Suppose we need the minimum direct gap of Y2ZnO4 (R3m) to be 2.442 eV, within 0.004 eV. Calculations with PBE in VASP tell us which biaxial strain in the (11-20) plane achieves this. Calculations are available only at the following settings: -4.5, -3, -1.5 and 0 %.

The first run, at 0 %, gives 2.297 eV. The opening run was placed at the edge of the range of settings. Its result fell short of the target, which leaves only the settings on one side to explore. Moving to -3 % gives 2.430 eV. We are closer but not there yet, so the next run goes further, to -4.5 %. It yields 2.439 eV. Since this agrees with 2.442 eV within the tolerance, the search is complete after three runs.